Locating the pressure at which MoPBr (P-6m2) reaches a target density

Calculations with PBE+D3(BJ) in VASP determine the pressure at which MoPBr (P-6m2) has a density of 6.874 g/cm³, to within 0.020 g/cm³. Runs are available only at 0, 1.5, 3 and 6 GPa.

Run 1 at 0 GPa yields 6.430 g/cm³. Pressure raises the density. With the value too low, the next run uses 3 GPa and gives 6.678 g/cm³.

A straight line through the last two runs reaches the target at about 5.4 GPa. The nearest available setting, 6 GPa, gives 6.882 g/cm³. This meets the target of 6.874 g/cm³ within tolerance, so no further runs are needed.